Using MACE-MPA-0 in MACE, we look for the share of Sn replaced by Sb at which the volume per atom of InAuSn (Amm2) equals 26.06 Å³ to within 0.03 Å³. For this question the available settings are 0, 25, 50 and 75 %. Intermediate values cannot be run.

We start at 25 % and obtain 25.68 Å³. Since the result is too low and the direction is not yet known, a second run follows at 0 %, giving 25.54 Å³. Following a straight line through the last two runs leads to roughly 93 %. The closest available setting, 75 %, yields 26.07 Å³. This meets the target of 26.06 Å³ within the tolerance, so no further runs are needed.